Task: which of 13 crystals of three elements has a mean nearest-neighbour distance of 2.4553 Å, within 0.0300 Å? We calculate the mean nearest-neighbour distance with PBE+D3(BJ) in CP2K, one candidate at a time. We already know the mean atomic mass of all candidates. The table gives it.

```
candidate         mean atomic mass (u)
Al2SbP (P-4m2)                      52
AgAu2Ge (P-6m2)                    144
Zn3TeSe2 (P-3m1)                    80
Ga2InN3 (I-4m2)                     49
Cd5Ge3H (I4/mcm)                    87
Sr2SCl2 (Ibam)                      56
KHF2 (I4/mcm)                       20
Si5PbC6 (P31m)                      35
In3As2P (P3m1)                      88
Cu2AsBr (P3m1)                      70
LiGaO2 (R-3m)                       27
Sn2SeS3 (P3m1)                      69
Bi4S3O3 (C2)                        98
```

Which candidate comes next? For crystals of three elements, earlier results help. A higher mean atomic mass there mostly means a larger mean nearest-neighbour distance.

1. For Zn3TeSe2, the first candidate, the mean nearest-neighbour distance is 2.6833 Å.
2. This is too high. So we pick a crystal with a lower mean atomic mass: Sr2SCl2, with 56 u. It gives 2.8494 Å.
3. Sr2SCl2 gives a result further from the target. This contradicts the rule of thumb. Other things besides the mean atomic mass matter. We keep searching. Since the last result is too high, KHF2 is chosen next for its lower mean atomic mass of 20 u. The calculation gives 1.5574 Å.
4. The linear estimate for the mean atomic mass is about 45 u. No crystal left matches it exactly. Ga2InN3 comes closest with 49 u and gives 2.0092 Å.
5. This falls short. We try Al2SbP, with a higher mean atomic mass of 52 u. It gives 2.4696 Å.

Al2SbP meets the target with 2.4696 Å. We needed five runs in total.